Finding the strain along [001] under uniaxial stress at which GeSn3O8 (Cmmm) reaches a target volume per atom

For GeSn3O8 (Cmmm), we look for the strain along [001] under uniaxial stress that gives a volume per atom of 11.296 Å³ within 0.005 Å³. Each run is a calculation with PET-MAD-S 1.6 in UPET 0.3.1. Each run must use one of the following settings: -3, -2, -1 and 0 %.

At 0 %, the calculation yields 11.365 Å³. It is known that stretching a crystal usually gives it more volume. With the present value too high, the search therefore continues with −1 %, and the result is 11.330 Å³. From the last two runs, a linear estimate gives about −2.0 %. The next run is made at −2 %, the setting closest to it, with the result 11.295 Å³. Since this is within the tolerance, the search is complete.